Task: among 13 crystals of space group P4mm, find one with a formation energy of -0.475 eV/atom ± 0.100 eV/atom. Each candidate is calculated separately with PBE in VASP. Earlier calculations give the following mean nearest-neighbour distances for the candidates.

| candidate | mean nearest-neighbour distance (Å) |
|---|---|
| Cu2PbAsP | 2.54 |
| HfNbCr2N2 | 2.10 |
| BaPd2SbP | 2.71 |
| BaYCuAgO5 | 2.16 |
| AlGaCoRu | 2.53 |
| Au5Pt3 | 2.85 |
| NaHf2BiO6 | 2.12 |
| WSO6 | 1.61 |
| Mg2HfTiO6 | 1.93 |
| Hf2CdAg | 2.99 |
| Hf2CrWN2 | 2.17 |
| Al2CoRu | 2.53 |
| TiCoCuPt | 2.57 |

Guide for the choice: in earlier results for crystals of space group P4mm, the formation energy was mostly higher where the mean nearest-neighbour distance was larger. Starting with Cu2PbAsP, the formation energy comes out at 0.071 eV/atom. The result is above the target. We move to a smaller mean nearest-neighbour distance and take BaYCuAgO5 (2.16 Å), which gives -1.717 eV/atom. Too low, so next comes a crystal with a larger mean nearest-neighbour distance: AlGaCoRu, at 2.53 Å. It gives -0.446 eV/atom. This crystal matches the target value -0.475 eV/atom, so the search stops after three runs.